This workflow looks for the share of Te replaced by S that brings the lattice parameter c of GeSnTeSe (Amm2) to 17.148 Å, with a tolerance of 0.050 Å. The calculations use PBEsol in VASP 6.6.1. Runs are available only at the following settings: 0, 33.3, 66.7 and 100 %.

The first run, at 100 %, gives 17.041 Å.

The first run used the setting at one end of the available range, and its result was too low. Only settings on one side of it remain, so the next run uses 33.3 %, which gives 17.694 Å.

The runs at 33.3 % and 100 % bracket the target. A run at 66.7 %, which lies between them, gives 17.305 Å.

The search ends without a setting inside the tolerance. Between 66.7 % and 100 %, two adjacent settings, the result passes through 17.148 Å, yet neither run is close enough. The nearer one is 100 %, giving 17.041 Å, and a linear estimate puts the target at roughly 87 %.